# Which biaxial strain in the (0001) plane gives PdPt4 (R-3m) the wanted density?

The aim is a density of 18.716 g/cm³ for PdPt4 (R-3m), within 0.020 g/cm³, by changing the biaxial strain in the (0001) plane. Each setting was calculated with PBE, using VASP. Keep in mind that we can only run the calculations at -0.8, 0, +0.8 and +1.6 %, so the answer has to be one of those settings.

At 0 %, the starting point, the result is 18.970 g/cm³.
The current result is too high, and stretching a crystal usually lowers its density. Putting those two together, the next setting to try was +0.8 %. It gave 18.837 g/cm³.
From the last two runs, a linear estimate gives about +1.53 %. Taking the nearest available setting, +1.6 %, the result is 18.707 g/cm³.
That is close enough to 18.716 g/cm³, so no further runs were needed.